### How the lattice thermal conductivity at 300 K of CdSe (wurtzite) responds to pressure

The aim is to find the pressure at which the lattice thermal conductivity at 300 K of CdSe (wurtzite) reaches 6.2 W/(m K), within 0.1 W/(m K). Calculations with PET-MAD-S 1.6+D3(BJ) in UPET 0.3.1 answer this. Only the settings 0, 0.5, 1 and 1.5 GPa were available for the runs.

At 0 GPa, the calculation yields 6.7 W/(m K). Since the first setting lies at one end of the range, a result that is too high leaves only one side open. The search moves to 1 GPa. This run gives 5.7 W/(m K). A straight line through the last two runs reaches the target at about 0.50 GPa. The nearest available setting is 0.5 GPa. It gives 6.2 W/(m K). The tolerance is met, and the search stops after three runs.